### Finding the biaxial strain in the (001) plane that gives ZrHfO4 (I4_1/a) a chosen birefringence

At which biaxial strain in the (001) plane does the birefringence of ZrHfO4 (I4_1/a) reach -0.151? We allow a tolerance of 0.005 and find the answer with PBEsol calculations in VASP. We cannot choose any setting we like here. The only ones we can run are 0, +1.5, +3 and +4.5 %.

The first run, at 0 %, gives -0.115. A value that is too high at an extreme setting narrows the search a good deal: only the settings on one side are left. Following this, we move on to +3 %. The calculation gives -0.188. If we draw a straight line through the last two results, it meets the target at roughly +1.5 %. We take the closest available setting, +1.5 %, and get -0.152. Because this is within the tolerance, the search is finished after three runs.